# Search over biaxial strain in the (001) plane for a target strain normal to the plane in CsPbI3 (P4/mbm)

We have been determining, by calculation with PBE in VASP, which biaxial strain in the (001) plane gives CsPbI3 (P4/mbm) a strain normal to the plane of 0.994 % to within 0.100 %. The set of settings we were able to run comprises -2, -1, +1 and +2 % and nothing else.

A first run at +1 % yielded −0.473 %.

The value obtained so far was too low, and since a crystal that is stretched in a plane usually gets thinner across it, the search moved to −2 %, which gave 1.019 %.

The result matches the target of 0.994 % within the tolerance, and with two runs made the search was finished.